Calculations with LDA in SIESTA are used to find the biaxial strain in the (111) plane that brings the density of Au (fcc) to 19.24 g/cm³, within 0.02 g/cm³. Calculations are available only at the following settings: -1.5, -0.75, 0, +0.75 and +1.5 %.

The first run, at 0 %, gives 19.43 g/cm³. The result is too high, and because stretching a crystal usually lowers its density, the next setting is +0.75 %. It yields 19.35 g/cm³. A straight line through the two latest runs gives about +1.78 %. Rounded to the nearest setting, +1.5 %, the run yields 19.23 g/cm³. The value falls inside the tolerance around the target, 19.24 g/cm³, and the search ends.